The task is to find the biaxial strain in the (001) plane at which Ga2InBi2P (I-4m2) has a density of 6.536 g/cm³, to within 0.020 g/cm³. The calculations use PET-OMAD-S in UPET. The choice of settings is limited to -3, -1.5, 0, +1.5 and +3 %.

At +1.5 %, the first calculation yields 6.602 g/cm³. It is known that stretching a crystal usually lowers its density. The value so far is too high, so the next run uses +3 %, with a result of 6.530 g/cm³. The result lies within the tolerance, and the target of 6.536 g/cm³ is met after two runs.